At which biaxial strain in the (0001) plane does the minimum direct gap of MgScGaO4 (R3m) reach 5.535 eV, within 0.010 eV? Calculations with mBJ in VASP answer this. Before these calculations, the structures had been relaxed with another method, PBEsol. Calculations are available only at the following settings: -1.6, -0.8, 0, +0.8 and +1.6 %.

We start at 0 % and obtain 5.432 eV.

The value is too low. Since one run cannot tell us in which direction to move, we try a second setting, +1.6 %, and obtain 5.338 eV.

A straight line through the last two runs reaches the target at about −1.75 %. The nearest available setting is −1.6 %, which gives 5.534 eV.

This lies close enough to the target, and we stop here.